We searched 17 crystals of space group R3m for a crystal whose band gap equals 0.74 eV to within 0.04 eV, calculating one candidate at a time with optB86b-vdW in VASP 6.6.1.

Earlier calculations had given the formation energy of every candidate. These values are collected in the following table.

```
candidate   formation energy (eV/atom)
MoTeSe                         -0.4462
SnBiSbTe4                      -0.2224
Cs4CdAsP                       -0.4304
SiGe3                           0.0152
SiPb3                           0.4497
Al2TeSe                        -0.5194
AlGaSbAs                       -0.2117
Si2GeC                          0.3612
BiSb                           -0.0033
K4CdAsP                        -0.4102
GeSb2Se4                       -0.2631
GaBSbAs                         0.0761
GaInSbAs                       -0.0794
Ga2TeSe                        -0.4187
GePb2C                          1.0215
Mg2Hg3SeS4                     -0.6839
Mg2Zn3SeS4                     -1.0891
```

Among crystals of space group R3m, earlier results showed that the band gap was mostly smaller where the formation energy was higher, and candidates were chosen accordingly.

The initial candidate, AlGaSbAs, gave a band gap of 0.00 eV. The value was below the target. A crystal with a lower formation energy, Mg2Zn3SeS4 at -1.0891 eV/atom, was calculated next and yielded 1.76 eV. The straight line through the previous two results reached the target at a formation energy of about -0.5806 eV/atom. Among those left, Al2TeSe was nearest, at -0.5194 eV/atom, and its result was 0.90 eV. From the last two results, a straight line indicated a formation energy of about -0.4134 eV/atom. Of the crystals not yet calculated, K4CdAsP (-0.4102 eV/atom) was closest and gave 0.73 eV. This crystal met the requirement, and the search ended after four runs.